**Finding the biaxial strain in the (010) plane that gives GeSnTe4 (Cmc2_1) a chosen volume per atom**

We want the biaxial strain in the (010) plane at which GeSnTe4 (Cmc2_1) has a volume per atom of 31.15 Å³. A deviation of up to 0.02 Å³ is acceptable. The calculations use rev-vdW-DF2 in VASP. Runs are available only at -0.75, 0, +0.75 and +1.5 %.

The search starts at 0 %, which gives 31.00 Å³. At this point the value is too low. A known fact helps here: stretching a crystal usually gives it more volume. It points the search toward +1.5 %. The value for +1.5 % is 31.34 Å³. Draw a straight line through the last two results. It meets the target near +0.66 %. We run the nearest setting, +0.75 %, and get 31.15 Å³. The result is close enough to 31.15 Å³. The search is complete after three runs.